**Searching among crystals of space group I4/mmm for a given effective electron mass**

This search runs through 14 crystals of space group I4/mmm to find an effective electron mass of 0.28 mₑ, allowing 0.03 mₑ. Calculations with r2SCAN in GPAW are done for one crystal at a time. Earlier calculations provide the following minimum direct gap for the candidates.

| candidate | minimum direct gap (eV) |
|---|---|
| ScAg3Cl4F2 | 3.163 |
| SiO2 | 6.116 |
| BaCu2Se2 | 0.643 |
| CsCuO | 1.341 |
| NaCuO | 1.738 |
| Cs2Sr2BrCl5 | 5.420 |
| Ca2ZnH6 | 2.621 |
| SrO2 | 3.527 |
| Ca4Bi2O | 1.501 |
| Si | 0.592 |
| ZrHf2O6 | 4.163 |
| BaCu2S2 | 0.714 |
| RbAgO | 1.867 |
| SrS2 | 2.041 |

Earlier results for crystals of space group I4/mmm show that those with a larger minimum direct gap mostly have a larger effective electron mass. This guides the choice. The search starts with ScAg3Cl4F2, which gives 0.60 mₑ. This is too high, so a crystal with a smaller minimum direct gap is next: BaCu2S2, with 0.714 eV. It gives 0.27 mₑ. The target was 0.28 mₑ. This crystal meets it within the tolerance, so the search stops here.